Matching a set formation energy within a group of crystals that contain cadmium

The task is to find a crystal among 11 crystals that contain cadmium whose formation energy is −1.7950 eV/atom. A deviation of 0.0700 eV/atom is allowed. We calculate one candidate after another with SevenNet-0 in SevenNet 0.13.0.

The table below lists the mean nearest-neighbour distance of each candidate from earlier calculations.

```
candidate,structure,mean nearest-neighbour distance (Å)
Cd4Se3S,Pm,2.63
ScInCd2O5,P6_3/mmc,2.17
Cs2CdPbBrCl5,Pmmm,2.95
Mg2Cd3O5,Imm2,2.07
CdHgS2,Pmn2_1,2.58
MgCd3SiSnO8,R3m,1.94
MgCdSn2O6,R3,2.09
GdCd2,cubic Laves,3.15
CdSn4Te4S,R3m,3.07
Mg5CdO6,Cm,2.05
Mg5Cd2O7,C2/m,2.11
```

For crystals that contain cadmium, earlier results link two properties. A larger mean nearest-neighbour distance mostly comes with a higher formation energy. We pick candidates with this in mind.

GdCd2 is calculated first. Its formation energy is −0.2844 eV/atom. This is too high. So we pick a crystal with a smaller mean nearest-neighbour distance: ScInCd2O5, with 2.17 Å. It gives −1.8086 eV/atom. The result is close enough to the target. This crystal is the answer.